### Pressure required for a target mean nearest-neighbour distance in CuPt (P4/mmm)

To find at which pressure the mean nearest-neighbour distance of CuPt (P4/mmm) comes to 2.633 Å, within 0.002 Å, we ran calculations with MEAM in LAMMPS. The available settings are limited to 0, 1.5, 3, 4.5 and 6 GPa, and no runs are possible between or beyond them.

At 0 GPa, the first calculation gives 2.649 Å. So far the result is too high. It is known that pressure usually brings the atoms closer together, and this points to 1.5 GPa as the next setting. That run gives 2.640 Å. A straight line through the last two runs reaches the target at about 2.7 GPa. The nearest available setting is 3 GPa, which gives 2.632 Å. This meets the tolerance, and no further runs are needed.